Locating the share of C replaced by B at which Hf2TaNbC4 (P2/m) attains a given lattice parameter b

Calculations with SevenNet-0 in SevenNet are used to locate the share of C replaced by B at which the lattice parameter b of Hf2TaNbC4 (P2/m) reaches 3.2320 Å to within 0.0020 Å. Runs are limited to 0, 6.25, 12.5 and 25 %, and no intermediate settings are available.

The initial calculation at 12.5 % yields 3.2395 Å.

As the result is too high and the direction of change is not yet known, a second calculation follows at 6.25 %. It yields 3.2306 Å.

With this, the target of 3.2320 Å is met within the tolerance, and the search stops here.

Interpolated between the calculated points, 3.2320 Å is reached at about 7.23 %.